Search over biaxial strain in the (100) plane for a target mean nearest-neighbour distance of ZrHfSe4 (C2/m)

We search for the biaxial strain in the (100) plane that brings the mean nearest-neighbour distance of ZrHfSe4 (C2/m) to 2.6785 Å ± 0.0006 Å, using PBE+D3(BJ) in the unnamed plane-wave code. Only 0, +0.5, +1 and +1.5 % can be used as settings for the runs.

At 0 %, the first calculation yields 2.6712 Å. The value so far is too low. Since stretching a crystal usually moves its atoms apart, the next run uses +1 %, which gives 2.6785 Å. The tolerance is met, and the search concludes.